At what biaxial strain in the (001) plane does the volume per atom of FeGe2 (I4/mcm) reach 14.323 Å³, to within 0.020 Å³? We answer this with calculations using CHGNet 0.3.0 in the chgnet package. The set of available settings is limited to -2, -1, 0, +1 and +2 %.

We start at 0 %, which gives 14.406 Å³. The current value is too high, and stretching a crystal usually gives it more volume. This points towards -1 %, where the result is 14.309 Å³. This is within the tolerance, so the search stops here. Interpolated between the runs, the value of exactly 14.323 Å³ lies at about -0.86 %.